### Finding the strain along [111] under uniaxial stress that gives BaZrO3 (cubic perovskite) a chosen volume per atom

The question here is at which strain along [111] under uniaxial stress the volume per atom of BaZrO3 (cubic perovskite) reaches 15.08 Å³, to within 0.01 Å³. We answer it with PBE calculations in Quantum ESPRESSO. We can run calculations at -1, -0.5, 0, +0.5 and +1 % and at no other settings.

At −0.5 %, the first value obtained is 15.11 Å³. So far the result is too high, and we know that stretching a crystal usually gives it more volume. That points to −1 % as the next setting. It gives 15.08 Å³. This meets the target of 15.08 Å³ within the tolerance, so no further runs are needed.